Target: a volume per atom of 11.587 Å³ for AlF3 (R-3c), within 0.030 Å³. Parameter: biaxial strain in the (0001) plane. Method: PBEsol in Quantum ESPRESSO 7.5. Settings other than 0, +1, +2 and +3 % cannot be run.

A first calculation at 0 % yields 11.201 Å³.

The current result is too low. Since stretching a crystal usually gives it more volume, the next run uses +1 %, on the side this indicates. It gives 11.399 Å³.

The linear estimate is +1.9 %. The next run is therefore at +2 %, and it gives 11.596 Å³.

This is within the tolerance, and the search ends.